Matching a target lattice parameter a among crystals of space group P-31m

The task is to find, among 8 crystals of space group P-31m, one with a lattice parameter a of 6.4760 Å ± 0.0900 Å. Candidates are calculated one by one with r2SCAN+rVV10 in VASP. The candidates and their known mean atomic mass are as follows:

| candidate | mean atomic mass (u) |
|---|---|
| TiPt2S6 | 70.0 |
| HgAs2O6 | 49.6 |
| TlGeTe3 | 132.0 |
| PbAs2O6 | 50.3 |
| TiSn2S6 | 53.1 |
| TiV2S6 | 38.0 |
| ZrHf2Se6 | 102.4 |
| AlPbTe3 | 123.4 |

Among crystals of space group P-31m, those with a higher mean atomic mass mostly have a larger lattice parameter a. Earlier results show this. The search uses it.

The search starts with TiV2S6. The result is 5.7073 Å. The result is below the target, so a crystal with a higher mean atomic mass comes next. This is TiPt2S6, with 70.0 u. Its result is 6.0104 Å. By a straight line through the last two results, the target lies near a mean atomic mass of 119.2 u. AlPbTe3 comes closest among the rest (123.4 u) and gives 7.4173 Å. That is too high. The next candidate has a lower mean atomic mass. It is ZrHf2Se6, at 102.4 u, and it gives 6.5174 Å. This is the crystal that was sought. The search ends.